This part searches for a value of the pressure that brings the density of WC (WC type) to 15.867 g/cm³. Results within 0.020 g/cm³ count as a match. The method is PBE, and the program is VASP 6.6.1. Results can be computed for 0, 4, 8 and 12 GPa, but not for any other setting.

At 0 GPa, the first run gives 15.410 g/cm³. So far the result is too low. Since pressure raises the density, the next setting should be 4 GPa. The run with 4 GPa gives 15.568 g/cm³. I drew a straight line through the last two results. It meets the target at about 11.6 GPa. The nearest setting is 12 GPa, which gives 15.870 g/cm³. This value is close enough to 15.867 g/cm³. No further runs are needed.